### Searching among crystals that contain lead for a crystal with a chosen mean nearest-neighbour distance

Using the unnamed code with PBE, the workflow calculates the mean nearest-neighbour distance of 15 crystals that contain lead one by one until it finds a value of 2.1743 Å, within 0.0600 Å. The mean atomic mass of every candidate is already known and is listed in the table below.

| candidate | structure | mean atomic mass (u) |
|---|---|---|
| TlPb | R-3m | 205.79 |
| Cs2Pb2I5Br | I4/mmm | 139.46 |
| HfTiPb2O6 | Pmm2 | 73.68 |
| Au4SiPbP4 | Amm2 | 114.71 |
| Ge2Pb3C | P3m1 | 129.81 |
| Ca4SnPbO8 | P2/m | 43.87 |
| Si4PbC5 | R3m | 37.96 |
| Sr2TiPbO6 | P4/mmm | 52.63 |
| ZnPb2Cl6 | I4/mmm | 76.94 |
| NaLaTi4Pb2O12 | P-42m | 47.99 |
| GaHg2PtPb2 | R-3m | 180.06 |
| Pb4Te2SeS | P2/m | 149.38 |
| PbC3O8 | Cmmm | 30.94 |
| ZnPb3 | P6_3/mmc | 171.74 |
| Na4MgInPb2 | P-6m2 | 80.69 |

Among crystals that contain lead, earlier results show that those with a higher mean atomic mass mostly have a larger mean nearest-neighbour distance. This guides the choice of the next candidate.

Beginning with Au4SiPbP4, the workflow obtains a mean nearest-neighbour distance of 2.3671 Å. Since the result lies above the target, a crystal with a lower mean atomic mass is taken next: Na4MgInPb2, at 80.69 u, which gives 3.1974 Å. Against the rule of thumb, the result for Na4MgInPb2 lies further from the target than before, so the mean atomic mass does not account for everything. The search proceeds. With the last result too high, PbC3O8 is chosen next for its lower mean atomic mass of 30.94 u. Its calculation gives 1.5696 Å. From the last two points, a linear estimate suggests a mean atomic mass of roughly 49.42 u. The candidate nearest to this is NaLaTi4Pb2O12, with 47.99 u, and its result is 2.0982 Å. Drawing a straight line through the two most recent results places the target near a mean atomic mass of 50.44 u. The nearest remaining crystal is Sr2TiPbO6, at 52.63 u, which yields 2.1618 Å. This crystal is therefore the one the search was looking for, and the search ends after five runs.